This search looks among 9 crystals that contain zinc for one whose elastic constant C13 is 41 GPa within 1 GPa, calculating candidates one by one with PET-MAD-S 1.6 in UPET 0.3.1.

The volume per atom of each candidate is known from earlier calculations and is listed in the following table.

\begin{tabular}{lrr}
\hline
candidate & structure & volume per atom (Å³) \\
\hline
SrZnNF & P4/nmm & 14.246 \\
ScZn2Se3F & P-6m2 & 17.622 \\
Li2ZnSiS4 & I-4 & 19.349 \\
ZnHg2Te3 & I-4m2 & 33.023 \\
ZnSiSb2 & I-42d & 27.462 \\
Zn2BeS3 & P3m1 & 17.856 \\
La4ZnHgSe8 & I-4 & 32.178 \\
CaZn3Cu2 & P6/mmm & 15.999 \\
MgZnSe2 & P3m1 & 24.548 \\
\hline
\end{tabular}

Since earlier results for crystals that contain zinc show a larger volume per atom mostly accompanying a lower elastic constant C13, the search among them relied on this tendency.

The first candidate is Zn2BeS3, whose elastic constant C13 comes out as 43 GPa. With the result too high, the search moves to Li2ZnSiS4, whose volume per atom of 19.349 Å³ is larger, and obtains 41 GPa. After two runs, Li2ZnSiS4 gives 41 GPa, which meets the target of 41 GPa.